Minimum direct gap among crystals of space group I-4m2

To find which of 12 crystals of space group I-4m2 came to a minimum direct gap of 1.05 eV, within 0.07 eV, candidates were calculated singly in GPAW 26.7.0 with LDA. The geometries used here came from an earlier relaxation with PBEsol. The mean atomic mass was already known for each candidate and is listed below.

| candidate | mean atomic mass (u) |
|---|---|
| KLiCdTe2 | 83 |
| AlIn2SbP2 | 73 |
| HfSi2GeO8 | 36 |
| Cd3Te2Se | 112 |
| Al2Ga5InN8 | 39 |
| BaCaCu4O4 | 50 |
| MgZn2SeS2 | 50 |
| KLiMgTe2 | 65 |
| Cd2PbS3 | 88 |
| GaIn2P3 | 65 |
| HfTiSi2O8 | 34 |
| Zn3Te2S | 81 |

The choice of candidates followed earlier results for crystals of space group I-4m2, in which a higher mean atomic mass mostly came with a smaller minimum direct gap.

First, KLiMgTe2 was taken, giving a minimum direct gap of 2.10 eV.

Since the value exceeded the target, the next candidate was Cd3Te2Se, with a higher mean atomic mass of 112 u. Its result was 0.33 eV.

The straight line through the last two points reached the target at a mean atomic mass near 93 u. The next candidate was therefore Cd2PbS3, whose mean atomic mass is 88 u. It gave 1.09 eV.

With this result the crystal sought was found, and no further candidates were calculated.